At which biaxial strain in the (0001) plane does the volume per atom of NiPd (R-3m) reach 12.86 Å³? A deviation of 0.03 Å³ is allowed. The runs use PBEsol in VASP 6.6.1. The settings at which a calculation may be performed are restricted to -2, -1, 0, +1 and +2 %.

The first result is 12.70 Å³. It comes from the run at 0 %.

So far the result was too low. It is known that stretching a crystal usually gives it more volume. That pointed to +2 % as the next setting. The run gave 13.02 Å³.

A straight line through the last two runs reaches the target at about +1.0 %. The nearest available setting is +1 %. It gives 12.86 Å³.

The value is close enough to the target. No further runs are needed.